Share of Sb replaced by P at which In4Sb3As (P-43m) attains the wanted formation energy

At which share of Sb replaced by P does the formation energy of In4Sb3As (P-43m) come to −0.143 eV/atom, within 0.002 eV/atom? This is answered by PBE calculations carried out in VASP 6.6.1. Calculations can be carried out only at 0, 33.3, 66.7 and 100 %.

At 66.7 %, a value of −0.171 eV/atom is obtained. Too low. A second run at 100 % is needed to establish the direction and gives −0.230 eV/atom. The step was in the wrong direction. At 33.3 %, on the opposite side, −0.143 eV/atom is obtained. Since the target is reached within the tolerance, the search is complete.